A formation energy of -3.183 eV/atom, to within 0.090 eV/atom, is sought among 14 crystals that contain zirconium. One candidate at a time is calculated with PBEsol in VASP 6.6.1.

Values of the volume per atom are available for all candidates from earlier calculations. They are set out in the following table.

<table>
<tr><th>candidate</th><th>structure</th><th>volume per atom (Å³)</th></tr>
<tr><td>ScZr2HfN</td><td>Cmc2_1</td><td>18.4</td></tr>
<tr><td>ZrNbPb2O6</td><td>I4mm</td><td>13.8</td></tr>
<tr><td>Zr2SnC</td><td>P6_3/mmc</td><td>17.6</td></tr>
<tr><td>Zr2HfTiO8</td><td>Immm</td><td>12.0</td></tr>
<tr><td>Sr2ZrSnO6</td><td>P4/m</td><td>13.6</td></tr>
<tr><td>ZrVN2</td><td>P-3m1</td><td>10.3</td></tr>
<tr><td>ZrTi2Ta2N5</td><td>R3m</td><td>10.3</td></tr>
<tr><td>ZrTaIr2Si2</td><td>Pmn2_1</td><td>15.1</td></tr>
<tr><td>ZrAlPd</td><td>Imma</td><td>16.7</td></tr>
<tr><td>ZrTi2GeO8</td><td>Cm</td><td>11.9</td></tr>
<tr><td>NaScZr2O6</td><td>I-42m</td><td>12.5</td></tr>
<tr><td>KZr2BiO6</td><td>P4/mmm</td><td>13.9</td></tr>
<tr><td>YZrN2</td><td>R-3m</td><td>12.9</td></tr>
<tr><td>BaCaZrNbO6</td><td>Cm</td><td>13.7</td></tr>
</table>

In earlier results for crystals that contain zirconium, the volume per atom and the formation energy mostly rise together: a larger volume per atom is accompanied by a higher formation energy. The choice of candidates follows this trend.

The search is begun with KZr2BiO6, for which -2.625 eV/atom is obtained. Since the result is too high, a smaller volume per atom is required. The candidate NaScZr2O6 (12.5 Å³) gives -3.126 eV/atom. The crystal sought is NaScZr2O6, with a value of -3.126 eV/atom.